**Search for the biaxial strain in the (001) plane that gives ZnPbP2 (I-42d) a target density**

At which biaxial strain in the (001) plane does ZnPbP2 (I-42d) have a density of 5.92 g/cm³? A deviation of up to 0.01 g/cm³ is accepted. The search uses HISS calculations run in the unnamed plane-wave code. No runs can be made at settings other than 0, +1, +2 and +3 %.

At +2 %, the first run gives 5.80 g/cm³. Status: the value is too low. Known relation: stretching a crystal usually lowers its density. Next setting: +1 %. Result: 5.86 g/cm³.

By a straight line through the last two points, the target lies near 0.0 %. 0 % is the nearest setting available. It yields 5.92 g/cm³. At 0 % the value is 5.92 g/cm³. This is close enough to 5.92 g/cm³. In total, three runs were made.